Which biaxial strain in the (100) plane gives WMo5 (C2/m) a volume per atom of 16.29 Å³, within 0.03 Å³, is determined here by calculations with r2SCAN in VASP. Runs could be performed at 0, +1, +2 and +3 % and at no other settings.

Starting at +1 %, the value obtained is 15.92 Å³. Here the value was too low, and stretching a crystal usually gives it more volume. The next setting chosen on that basis was +3 %, giving 16.29 Å³. The result falls within the tolerance, which concluded the search.